Using r2SCAN in VASP, we calculate the volume per atom of 12 crystals that contain tellurium one by one until we find a value within 0.80 Å³ of 30.43 Å³. The table below gives the known mean atomic mass of each candidate.

```
candidate    structure  mean atomic mass (u)
Zr2TeS3             C2                  67.7
Sc2GeTe2Se2       Imm2                  82.2
GeTe2O6         P2_1/c                  47.1
LaCrTeO6          P312                  46.1
Sc2GeTe2Se2       R-3m                  82.2
Mg3ZnTe4         P-43m                  81.1
GaAsTeS2          Imm2                  67.3
Zn3CdTe2Se2       Cmm2                  90.2
Mg3TeSe2        P6_3mc                  59.7
Sr2TeSe           R-3m                  95.5
Li2ZrTeO6           R3                  32.9
Cd3HgTeSeS2       Amm2                 101.1
```

In earlier results for crystals that contain tellurium, candidates with a higher mean atomic mass mostly showed a larger volume per atom. That trend guides the selection here.

The calculation for Sr2TeSe, our first candidate, returns 34.22 Å³.

To bring the value down toward the target, we try a lower mean atomic mass. Sc2GeTe2Se2 (R-3m), at 82.2 u, gives 30.02 Å³.

The calculation for Sc2GeTe2Se2 (R-3m) gives 30.02 Å³, which meets the target. We stop here after two runs.